Basal-plane product of resistivity and mean free path of TaB2 (P6/mmm) as a function of pressure

Problem: find the pressure at which the basal-plane product of resistivity and mean free path of TaB2 (P6/mmm) reaches 5.684 ×10⁻¹⁶ Ω m² within 0.005 ×10⁻¹⁶ Ω m². The basal-plane product of resistivity and mean free path is calculated with PBEsol in the unnamed code. Runs can be performed at 0, 2, 4 and 8 GPa, and at no other setting.

The search begins at 0 GPa, where the value obtained is 5.777 ×10⁻¹⁶ Ω m².

An extreme setting was used first and gave a value above the target. The search is thus confined to the settings on the opposite side, of which 2 GPa is taken next. It yields 5.735 ×10⁻¹⁶ Ω m².

A straight line through the last two runs reaches the target at about 4.4 GPa. The nearest available setting is 4 GPa, which gives 5.707 ×10⁻¹⁶ Ω m².

The last step moved in the right direction but not far enough, so the next run is at 8 GPa, further on. It gives 5.683 ×10⁻¹⁶ Ω m².

The result lies within the tolerance, so the search ends here.

Exact 5.684 ×10⁻¹⁶ Ω m²: about 7.83 GPa, by interpolation between runs.